To see where the mean nearest-neighbour distance of Al4C3 (R-3m) comes to 1.9764 Å within 0.0010 Å, I varied the biaxial strain in the (0001) plane and calculated each case with PBE in GPAW. Any run I do has to be at one of -1.6, -0.8, 0, +0.8 and +1.6 %, as no other settings are possible.

My first run, at -1.6 %, gave 1.9652 Å. The last result was too low, and since stretching a crystal usually moves its atoms apart, -0.8 % was the sensible next setting. That run gave 1.9711 Å. The last two runs, joined by a straight line, point to about -0.08 %. I went with 0 %, the closest I could do, which gave 1.9770 Å. This meets the target of 1.9764 Å within the tolerance, and I ended the search after three runs.